### A target minimum direct gap among crystals that contain bismuth

The question is which of 11 crystals that contain bismuth reaches a minimum direct gap of 1.70 eV, to within 0.10 eV. Each candidate is calculated in turn using PBE in FLEUR MaX-R8.1. Before these calculations, the structures were relaxed with a different method, PBE+D3(BJ). The candidates and their known mean atomic masses are listed in the table.

```
candidate  structure  mean atomic mass (u)
BiSbTeSe2        R3m                123.26
BiIO          P4/nmm                117.29
Bi2Se3          R-3m                130.97
LiBiBr4         C2/m                 89.26
LiBiCl4         C2/m                 59.62
BiClO         P4/nmm                 86.81
LiBiI4          C2/m                120.59
Bi2Te3          R-3m                160.15
BiSbS3           R3m                 85.38
BiSbS3          C2/m                 85.38
CuBiCl4         C2/m                 69.05
```

The choice was guided by earlier results for crystals that contain bismuth, among which those with a higher mean atomic mass mostly have a smaller minimum direct gap.

We start with BiClO, which gives a minimum direct gap of 2.98 eV.

This is too high, so a crystal with a higher mean atomic mass is next: LiBiI4, whose mean atomic mass is 120.59 u. It gives 2.04 eV.

From a straight line through the last two results, the target should lie at a mean atomic mass of about 132.81 u. Bi2Se3, at 130.97 u, is the nearest of those left and gives 0.16 eV.

A straight line through the last two results puts the target at a mean atomic mass of about 122.47 u. Of the remaining candidates, BiSbTeSe2 comes nearest (123.26 u), and it gives 0.35 eV.

The closest result in this search was 2.04 eV for LiBiI4. Based on the rule used and on all results so far, the wanted crystal needs a mean atomic mass between 120.59 u and 123.26 u, and none of the remaining candidates has one. The search therefore ends without finding it.